Using LAK in VASP, the band gap is calculated for one candidate after another, in order to find which of 11 crystals that contain aluminium reaches 1.53 eV within 0.20 eV.

For each candidate, the mean nearest-neighbour distance has already been calculated. The values are as follows.

```
candidate,structure,mean nearest-neighbour distance (Å)
AlGa3Sb4,P-43m,2.71
Hf4Al3,P6/mmm,2.79
La2YAlO6,P4/mmm,2.13
Sc2AlGaO6,R3,1.96
Al5Sb4As,Cm,2.63
LaAlO3,R-3c,2.04
Al2RuOs,P4/mmm,2.61
AlHO2,Pa-3,1.38
AlIn3Sb4,Pm,2.81
GaAlN2,P3m1,1.92
Al2BAs3,I-4m2,2.33
```

The choice is guided by earlier results for crystals that contain aluminium: where the mean nearest-neighbour distance is larger, the band gap mostly takes a smaller value. The first candidate is LaAlO3, whose band gap comes out as 4.50 eV. To lower the result, the search moves to a larger mean nearest-neighbour distance: Al5Sb4As, with 2.63 Å, gives 1.54 eV. The result matches the target of 1.53 eV within the tolerance, so this crystal is the one looked for, found after two runs.